# Finding a target band gap among crystals that contain gallium

The question was which of 11 crystals that contain gallium had a band gap of 1.98 eV, within 0.09 eV. It was answered by PBEsol calculations in GPAW, one candidate after another. The structures used here had first been relaxed with PBE.

The following table lists the mean atomic mass of each candidate, which was known before any calculation.

```
candidate    structure  mean atomic mass (u)
YGaN2               Cm                    47
Al2Ga2SiO8        C2/m                    27
YAlGa2N4            Pm                    39
ScGaN2          P4/mmm                    36
YAl3Ga2N6           Cm                    33
ScGaSnO5          P2/m                    39
AlGaCu2O4        P-3m1                    36
AlGa3Bi2As2       P3m1                   100
Ga2SbAs           Pmm2                    84
Ga2InSb3          P3m1                   103
Be3GaBi2P        P-6m2                    78
```

Candidates were chosen using a trend seen in earlier results for crystals that contain gallium, where a higher mean atomic mass mostly came with a smaller band gap.

The first calculation, for Ga2InSb3, gave a band gap of 0.00 eV. To raise the value, a lower mean atomic mass was needed. YGaN2, with a mean atomic mass of 47 u, came next and gave 1.46 eV. A straight line through the last two results put the target at a mean atomic mass of about 27 u. Of the crystals left, Al2Ga2SiO8 came nearest (27 u), and it gave 3.13 eV. To bring the value down, a higher mean atomic mass was needed. ScGaSnO5, with a mean atomic mass of 39 u, came next and gave 2.03 eV. This crystal satisfied the target within the tolerance, and no further candidates were checked.